We sought the biaxial strain in the (001) plane at which Si7Ge (P-43m) had a volume per atom of 19.8 Å³, within 0.1 Å³, and answered the question with PBEsol in GPAW. No settings other than -2.25, -1.5, -0.75 and 0 % could be used for the runs.

The search began at 0 %, where the value came out at 20.4 Å³.
Because stretching a crystal usually gives it more volume, and the value up to this point was too high, -1.5 % was taken as the next setting. It yielded 20.1 Å³.
The last step had gone the right way but not far enough, so the next run went further, to -2.25 %, and gave 19.9 Å³.
This result met the target of 19.8 Å³ within the tolerance, which ended the search after three runs.

For reference, every run of this search is collected below in chronological order.

| strain (%) | volume per atom (Å³) |
|---|---|
| 0 | 20.4 |
| -1.5 | 20.1 |
| -2.25 | 19.9 |